Which of 14 crystals of space group Pc has a minimum direct gap of 5.6 eV, within 0.2 eV? Candidates are calculated one at a time with HSE06@PBE in GPAW. The geometries used here come from an earlier relaxation with PBEsol. The mean atomic mass of each candidate is already known and is listed below.

```
candidate  mean atomic mass (u)
Na2BeSiO4                    18
MgZnO2                       30
AlGaAg2O4                    47
Cs2ZnCdO3                    70
HfGeO4                       53
NaInI2O6                     49
ZnPdP4                       49
BeAg2SiO4                    40
Zn2GeSnN4                    47
HfWN2O2                      70
TaAlO4                       45
Pt2GeCO2                     84
SnSiO4                       35
MgZnSi2N4                    25
```

Guiding the choice: in earlier results for crystals of space group Pc, those with a higher mean atomic mass mostly had a smaller minimum direct gap. For NaInI2O6, the first candidate, the calculated minimum direct gap is 2.0 eV. With the value too low, Na2BeSiO4 comes next for its lower mean atomic mass of 18 u, and it gives 6.4 eV. The two most recent results, joined by a straight line, point to a mean atomic mass of roughly 24 u. MgZnSi2N4, with 25 u, is the nearest remaining candidate, and its calculation gave 5.5 eV. This is the crystal we were looking for, so the search stops here.